## Which share of Mg replaced by Zn gives MgTe (zinc blende) the band gap we want

The question is at which share of Mg replaced by Zn the band gap of MgTe (zinc blende) reaches 2.527 eV, within 0.060 eV. I answer it with HSE06@PBE calculations in GPAW 26.7.0. The structures come from an earlier relaxation with PBE, not with the method used here. The available runs cover 0, 25, 50, 75 and 100 %, with nothing in between.

The first result, at 100 %, is 1.928 eV. A value below the target came from the very first run, which used an extreme setting. Only the settings on the opposite side are left, and 50 % is tried next, giving 2.258 eV.

Going by a straight line through the last two points, the target lies at about 9 %. So I take 0 %, the nearest setting, which gives 3.095 eV. A straight line through the last two results points to about 34 %. I run 25 %, the closest setting available, and it gives 2.565 eV. This lies within the tolerance, so I stop the search.